Searching crystals that contain germanium for a target band gap

Among 13 crystals that contain germanium, the aim is to find one whose band gap equals 1.93 eV to within 0.06 eV. Candidates are calculated one after another with r2SCAN+D3(BJ) in VASP. Earlier calculations give the formation energy of each candidate, listed in the following table.

| candidate | formation energy (eV/atom) |
|---|---|
| GeSn3Se8 (P2/m) | -0.3619 |
| AlGePS (P3m1) | -0.5581 |
| SiGe3S8 (I-42m) | -0.5251 |
| GeSe2 (P2_1/c) | -0.2945 |
| Ge2CO2 (I-4m2) | -0.8079 |
| La2GeCl2 (R-3m) | -2.0011 |
| Ge3Se4S2 (P-3m1) | -0.2174 |
| Ge11Sn (P3m1) | 0.0269 |
| GeSnSe4 (P2/m) | -0.2877 |
| MgGeN2 (P3m1) | -0.5954 |
| GeS2 (Pa-3) | -0.0415 |
| ZnGeN2 (P-6m2) | 0.6134 |
| GeSn3Se8 (P-3m1) | -0.3607 |

Among crystals that contain germanium, a higher formation energy mostly goes with a smaller value of band gap, according to earlier results. The search makes use of this.

1. The calculation for ZnGeN2, taken first, yields 0.00 eV.
2. To raise the value, the next candidate is Ge2CO2, with a lower formation energy of -0.8079 eV/atom. Its result is 1.97 eV.

With this result the search for a crystal matching 1.93 eV is complete.